The aim is to find, among 13 point defects in crystals that contain germanium, one with a substitution energy of 4.8 eV to within 0.1 eV. Each candidate is calculated in turn with PBEsol in VASP 6.6.1. Earlier calculations give the change in volume per atom of each candidate:

\begin{tabular}{lrrr}
\hline
candidate & crystal structure & defect & change in volume (\%) \\
\hline
Si2Ge3SnN8 & R3m & Sb-doped, cell of 28 atoms & 4.790 \\
Si2GeSn & P-4m2 & P-doped, cell of 32 atoms & -0.641 \\
Ti3Co3Si2Ge & P-6 & Ga-doped, cell of 27 atoms & 0.717 \\
MoSiGe & I4mm & Mn-doped, cell of 27 atoms & -1.112 \\
Si3Ge & R3 & Ga-doped, cell of 24 atoms & -0.048 \\
Si3Ge3N8 & R-3m & C-doped, cell of 28 atoms & 1.052 \\
Si7Ge & R3m & Mg-doped, cell of 32 atoms & 1.378 \\
Si5GeSnC5 & P3m1 & In-doped, cell of 36 atoms & 2.881 \\
Si9Ge & I-4 & As-doped, cell of 40 atoms & -0.251 \\
Ti8Si7Ge & Fmmm & As-doped, cell of 32 atoms & 1.757 \\
Ge3Sn3N8 & R3 & S-doped, cell of 28 atoms & 4.669 \\
ZnCdSiGeO6 & R3 & Ga-doped, cell of 40 atoms & -0.264 \\
Si4Ge5Sn & Imm2 & As-doped, cell of 30 atoms & 0.116 \\
\hline
\end{tabular}

Earlier results for point defects in crystals that contain germanium show that those with a larger change in volume per atom mostly have a higher substitution energy. This guides the choice of candidates.

The calculation for As-doped Ti8Si7Ge, the first candidate, yields a substitution energy of 0.0 eV. The value is short of the target, so we pick S-doped Ge3Sn3N8, whose change in volume per atom is larger at 4.669 %. The calculation gives 1.9 eV. This is too low, so the next candidate has a larger change in volume per atom: Sb-doped Si2Ge3SnN8, with 4.790 %. It gives 4.8 eV. That meets the target of 4.8 eV within the tolerance. The search ends here, after three runs.